Picking one of the crystals with the rock-salt structure by its volume per atom

The question was which of 12 crystals with the rock-salt structure had a volume per atom of 52.56 Å³, within 0.90 Å³. I calculated the volume per atom for one candidate at a time with LDA in VASP.

I already had the mean atomic mass for all candidates:

```
candidate  mean atomic mass (u)
SrTe                      107.6
AlNi                       42.8
EuO                        84.0
YZn                        77.1
MnSe                       67.0
TiH                        24.4
CsH                        67.0
TiTe                       87.7
CsI                       129.9
LiCl                       21.2
KBr                        59.5
TlCl                      119.9
```

I relied on a trend seen in earlier results for crystals with the rock-salt structure: a higher mean atomic mass mostly came with a larger volume per atom.

1. I started with CsH, which gave 28.57 Å³.
2. That was too low, so I took a crystal with a higher mean atomic mass next: CsI, with a mean atomic mass of 129.9 u. It gave 52.12 Å³.

That was within the tolerance of the target, so this crystal was the one I was looking for.